## A target formation energy among crystals that contain hafnium

Which of 9 crystals that contain hafnium has a formation energy of −2.7237 eV/atom, within 0.1000 eV/atom? The formation energy is calculated with PBEsol in GPAW 26.7.0, one candidate at a time. The mean atomic mass of each candidate is already known:

| candidate | mean atomic mass (u) |
|---|---|
| Sr2HfNbO6 (P2_1/c) | 54.3 |
| Hf3Pt (P6_3/mmc) | 182.6 |
| Hf5Nb (Pmm2) | 164.2 |
| HfTiO4 (R-3m) | 48.4 |
| Zr2HfVS8 (C222) | 55.7 |
| HfSi2GeO8 (C2) | 36.3 |
| Hf3B2 (P4/mbm) | 111.4 |
| Zr2HfC3 (I4/mmm) | 66.2 |
| ZrHf3CN (Amm2) | 108.8 |

In earlier results for crystals that contain hafnium, mean atomic mass and formation energy mostly rise together. A candidate with a higher mean atomic mass is therefore expected to have a higher formation energy.

The search starts with Sr2HfNbO6, which gives −3.1442 eV/atom.

The result falls short of the target, so a crystal with a higher mean atomic mass follows. Zr2HfC3, with 66.2 u, gives −0.9636 eV/atom.

By a straight line through the two latest results, the target lies near a mean atomic mass of 56.6 u. Zr2HfVS8, at 55.7 u, is nearest and gives −1.2461 eV/atom.

The search ends here without a match. Going by the results so far and the search rule, the wanted crystal should have a mean atomic mass between 54.3 u and 55.7 u. None of the untried candidates falls in that range. The closest result was that of Sr2HfNbO6, at −3.1442 eV/atom.